At which share of Ni replaced by Pt does the lattice parameter a of MnFeNi5Pd (Amm2) reach 3.678 Å, within 0.010 Å? Calculations with MACE-MPA-0 in MACE 0.3.16 answer this. We are restricted to runs at 0, 40, 60, 80 and 100 %.

At 80 %, the first calculation gives 3.874 Å. The value lies above the target, but from one run we cannot tell which way to move. A run at 40 % gives 3.682 Å. No more runs are needed, since this result is within the tolerance of the target.